In this exercise we ask at which biaxial strain in the (001) plane the minimum direct gap of Zr3TiO8 (I-42m) reaches 7.509 eV, within 0.010 eV. We answer the question with revM06 calculations in VASP. The crystal structures used here had been relaxed beforehand with HSE06. The calculations in this exercise can only be run at the following settings: -0.8, 0, +0.8 and +1.6 %.

As a starting point we take +0.8 %, and the result is 7.353 eV. Because the result is too low and a single run says nothing about the direction, we add a run at +1.6 %. The result is 7.259 eV. The linear estimate based on the last two runs is about -0.53 %. Since -0.8 % is the nearest setting we have, we run there and find 7.512 eV. That is close enough to the target of 7.509 eV, and the search stops after three runs.